Using PBE in CP2K 2026.2, I searched for the biaxial strain in the (11-20) plane that brings the density of states near the Fermi level of Mn3Pt2W3 (P-6m2) to 0.971 states/eV per atom, within 0.004 states/eV per atom. The settings are limited to -3, -1.5, 0, +1.5 and +3 %, so any run has to use one of them.

At 0 %, the first run gave 0.964 states/eV per atom. The result lies below the target, but one run says nothing about the direction, so I added a run at −1.5 %. That gave 0.929 states/eV per atom.

Wrong direction. On the other side, at +1.5 %, I got 0.983 states/eV per atom. This search ended without a match. 0 % and +1.5 % are next to each other among the available settings, and their results enclose 0.971 states/eV per atom, yet both fall outside the tolerance. I record 0 % as the closest, with 0.964 states/eV per atom. Interpolating linearly between them puts the target at about +0.6 %.